A band gap of 1.31 eV, within 0.30 eV, is the target of this search among 11 crystals of two elements. For each candidate, the band gap is obtained from a separate PBEsol+D3 calculation in GPAW. Prior to these calculations, all structures were relaxed with PBEsol.

Before the search, the mean atomic mass of each candidate is already available, as shown in the following table.

```
candidate  structure  mean atomic mass (u)
AlF3            R-3c                  21.0
SbO2            C2/c                  51.3
SiO2          P3_221                  20.0
MgF2          P6_222                  20.8
Cu3Ge          P-6m2                  65.8
CaZn2           Imma                  56.9
MgAg       CsCl type                  66.1
SiC           P6_3mc                  20.0
Al2Cu          P-3m1                  39.2
CdSe       rock salt                  95.7
Cu3Pb          P-6m2                  99.5
```

Candidates are selected using a trend found in earlier results for crystals of two elements: those with a higher mean atomic mass mostly have a smaller band gap.

1. As the first candidate, Cu3Pb is calculated, and its band gap comes out as 0.00 eV.
2. This result is below the target, so a crystal with a lower mean atomic mass is taken next: CdSe, whose mean atomic mass is 95.7 u. It gives 0.00 eV.
3. A lower mean atomic mass is sought in the next candidate because the last result lies below the target. This leads to Cu3Ge, with 65.8 u, which gives 0.00 eV.
4. The last result falls short of the target. A candidate with a lower mean atomic mass is therefore calculated: SbO2 (51.3 u), which yields 2.11 eV.
5. From the last two results, a linear estimate points to a mean atomic mass of roughly 56.8 u. Among those left, CaZn2 is closest with 56.9 u. It returns 0.00 eV.

The search was concluded without a match after five runs. Based on the results obtained and the rule used to guide the search, the sought crystal is expected to have a mean atomic mass between 51.3 u and 56.9 u, but none of the untried candidates falls within this range. The closest result was obtained for SbO2, with 2.11 eV.